In this exercise we ask at which biaxial strain in the (001) plane the volume per atom of LaCo2Ge2 (I4/mmm) reaches 16.432 Å³, within 0.010 Å³. We answer the question with WC calculations in SIESTA 5.4.2. Only -2.25, -1.5, -0.75 and 0 % are available as settings for the runs, and any answer must be chosen from among them.

At -0.75 %, where we start, the calculation gives 16.593 Å³. Our current result is too high, and we know that stretching a crystal usually gives it more volume. This tells us which side of the range to search, and the next run, with -1.5 %, gives 16.511 Å³.

Fitting a straight line through the last two runs, we expect the target at about -2.22 %, so the next run is at -2.25 %, the nearest possible setting. It gives 16.429 Å³. This meets the target of 16.432 Å³ within the tolerance, and the search is complete.